### Finding a target volume per atom among crystals that contain titanium

We search 10 crystals that contain titanium for one whose volume per atom equals 17.8 Å³ within 0.4 Å³. Each candidate requires a calculation with SevenNet-0, carried out in SevenNet 0.13.0. Each candidate's mean atomic mass is available beforehand and is shown in the table.

| candidate | mean atomic mass (u) |
|---|---|
| ZrTiSi4 (Amm2) | 42 |
| Zr2TiPb3O9 (P3m1) | 66 |
| Mg2HfTiO6 (Pmm2) | 37 |
| TiSnPbC (P3m1) | 96 |
| Ba2HfTiO6 (P4mm) | 60 |
| TiPbS3 (P4mm) | 70 |
| TiNb7 (P2/m) | 87 |
| Ca2ZrTiO6 (R3m) | 32 |
| TiVO4 (C2/c) | 27 |
| ZrTiCrN3 (Imm2) | 39 |

In earlier results for crystals that contain titanium, the mean atomic mass and the volume per atom mostly rise together: a higher mean atomic mass goes with a larger volume per atom. This is used to select the next candidate. The first candidate is Ca2ZrTiO6, and its volume per atom comes out as 13.3 Å³. The result falls short of the target. The next candidate therefore has a higher mean atomic mass: Ba2HfTiO6 (60 u), which gives 14.2 Å³. Too low. We move to a higher mean atomic mass and take TiNb7, whose mean atomic mass is 87 u. The result is 18.1 Å³. The result falls within the tolerance, and the search among the crystals stops here after three runs.